This entry follows a search through 14 sheets that contain iodine for a minimum direct gap of 1.95 eV, within 0.08 eV. Each candidate is calculated in turn with PBEsol, using GPAW 26.7.0. Here is the mean nearest-neighbour distance for each candidate, taken from earlier calculations.

| candidate | mean nearest-neighbour distance (Å) |
|---|---|
| HgGeI4 | 2.9857 |
| In2PICl2 | 2.6429 |
| SbI3 | 3.0126 |
| SnI2 | 3.1630 |
| HgI2 | 2.8154 |
| ZnCdI4 | 2.8587 |
| YTeI | 3.0161 |
| ZnGeI4 | 2.8612 |
| CuTe2I | 2.5385 |
| Sb2PICl2 | 2.6415 |
| ZrIN | 2.4404 |
| RbI | 3.6021 |
| Sn2Pb2P2IBr | 2.7138 |
| LaLuGeI2 | 3.0137 |

Among sheets that contain iodine, a larger mean nearest-neighbour distance has mostly gone with a larger minimum direct gap in earlier results, and the search uses that as a guide.

Starting with SbI3, we get 2.34 eV. The result is above the target, so the next candidate should have a smaller mean nearest-neighbour distance. ZnGeI4, with 2.8612 Å, comes out at 2.00 eV. With 2.00 eV, ZnGeI4 reaches the target. It took two runs.